### In-plane stress of Cu2GeSe3 (Imm2) as a function of biaxial strain in the (001) plane

This entry determines the biaxial strain in the (001) plane at which the in-plane stress of Cu2GeSe3 (Imm2) reaches −0.7 GPa, within 0.1 GPa, using HSE06 calculations in the unnamed plane-wave code. Of all possible settings, only -1, -0.5, +0.5 and +1 % are covered by calculations.

At +0.5 %, the starting point, the result is 0.4 GPa.
It is known that more stretching needs more tensile stress. With the current value too high, the next run uses −1 % and yields −0.8 GPa.
Here the result is close enough to −0.7 GPa to fall within the tolerance, which ends the search.
Interpolation between the runs places an exact −0.7 GPa at roughly −0.875 %.